# Finding the pressure at which TaNbCo6 (P4/mmm) reaches a target lattice parameter c

To find the pressure that brings the lattice parameter c of TaNbCo6 (P4/mmm) to 7.173 Å (tolerance 0.007 Å), we ran a series of PBE calculations in VASP. Only the settings 0, 4, 8, 12 and 16 GPa are accessible in the present set of runs.

At 0 GPa, the initial calculation yields 7.262 Å. At this stage the result was too high. It is known that pressure usually shortens the lattice parameters, so 4 GPa was chosen next, giving 7.224 Å. At 8 GPa, the setting closest to the linear estimate of 9.4 GPa, the result is 7.188 Å. Because the previous step did not go far enough, the next run was at 16 GPa. It gives 7.123 Å. The runs at 8 GPa and 16 GPa bracket the target. An intermediate run at 12 GPa gives 7.154 Å. Neither 8 GPa nor 12 GPa, which are neighbouring settings, gives a result within the tolerance, although the target of 7.173 Å lies between their values. The closest result is that of 8 GPa, namely 7.188 Å. A linear estimate between the two points gives about 9.8 GPa.